Finding the pressure at which Sn3PbS4 (R-3m) reaches a target density

Calculations with PBE in CP2K 2026.2 were used to determine the pressure at which Sn3PbS4 (R-3m) attains a density of 5.712 g/cm³, within 0.030 g/cm³. Within this study, runs can be made at 0, 1.5, 3, 4.5 and 6 GPa and at no other setting.

The first run, at 0 GPa, gives 5.570 g/cm³. At this stage the result was too low. It is known that pressure raises the density, so 3 GPa was chosen next, giving 5.863 g/cm³. From a straight line through the two most recent points, the target lies at roughly 1.5 GPa. At 1.5 GPa, the closest setting available, we obtain 5.722 g/cm³. No further settings were tried, as this value falls within the tolerance. The search thus required three runs.

In the following table, the runs are collected in the order in which they were carried out.

| pressure (GPa) | density (g/cm³) |
|---|---|
| 0 | 5.570 |
| 3 | 5.863 |
| 1.5 | 5.722 |